Among 12 crystals of four elements, which one has a minimum direct gap of 6.026 eV, within 0.200 eV? HSE06@PBE calculations in GPAW 26.7.0 are run for one candidate at a time. Structures were relaxed with PBE before these calculations. For every candidate, the mean atomic mass is already known. It is listed below.

| candidate | structure | mean atomic mass (u) |
|---|---|---|
| CaZrAl2O6 | P4/mmm | 28.1 |
| Y2Si3As4O3 | P-42_1m | 50.8 |
| Ga2In2SeS3 | Pm | 68.0 |
| Ca2Li2Mg2O5 | P-3m1 | 20.2 |
| Li2CdSiO4 | C222_1 | 27.3 |
| AlGa3As2P2 | Pm | 56.0 |
| KNaTa2O6 | P4/mmm | 52.0 |
| MgCdGe2O6 | R3 | 37.8 |
| CsNaGeAs2 | Ima2 | 75.7 |
| BaSr2P2O8 | R-3m | 38.7 |
| Al4Ga4As3P5 | Cm | 47.9 |
| LaLu2YO6 | R32 | 67.4 |

For crystals of four elements, earlier results indicate that the minimum direct gap is mostly smaller where the mean atomic mass is higher. The search uses this to decide which candidate to try.

The first candidate is KNaTa2O6. Its minimum direct gap is 4.126 eV. Too low, so the search moves to a lower mean atomic mass. MgCdGe2O6 has 37.8 u and gives 3.954 eV. The rule of thumb fails for MgCdGe2O6. Its result lies further from the target. Other things than the mean atomic mass matter too. Search continues. Since the result lies below the target, we turn to a crystal with a lower mean atomic mass. This is Li2CdSiO4, at 27.3 u, and it gives 4.424 eV. This is too low. The next candidate is Ca2Li2Mg2O5, whose mean atomic mass is lower, at 20.2 u. It gives 6.048 eV. This is the crystal searched for. The search ends.